## Finding the pressure at which ZrHfN (Cmmm) reaches a target lattice parameter a

The question here is at which pressure the lattice parameter a of ZrHfN (Cmmm) reaches 7.42 Å, within 0.01 Å, and we answer it with PBEsol calculations in VASP. Keep in mind, though, that runs are possible at 0, 4, 8 and 16 GPa and nowhere in between.

First we try 0 GPa. That gives 7.47 Å. The value so far is too high, and since pressure usually shortens the lattice parameters, the next setting to try is 8 GPa, which gives 7.37 Å. Following a straight line through the last two results lands us near 4.0 GPa. Running at the closest setting, 4 GPa, we get 7.42 Å. That is within the tolerance of the target, so the search stops here.

Here are all of those runs again, listed in the order we did them.

| pressure (GPa) | a (Å) |
|---|---|
| 0 | 7.47 |
| 8 | 7.37 |
| 4 | 7.42 |